We run SIESTA 5.4.2 with LDA on MgGa4CdO8 (F-43m) and change the biaxial strain in the (001) plane until the strain normal to the plane lands on 2.092 %, within 0.300 %. We can only run calculations at -2, -1, +1 and +2 %, so those are the settings we have to work with.

Our first try is at -1 %, and it comes out at 1.365 %. Right now we are too low. Here the physics helps: a crystal that is stretched in a plane usually gets thinner across it. That points us to -2 %, which gives 2.710 %. We end up stuck between -2 % and -1 %. They are neighbours, and 2.092 % lies between their results, yet neither is within the tolerance. -2 % comes closest with 2.710 %. A straight line between the two puts the target at roughly -1.5 %.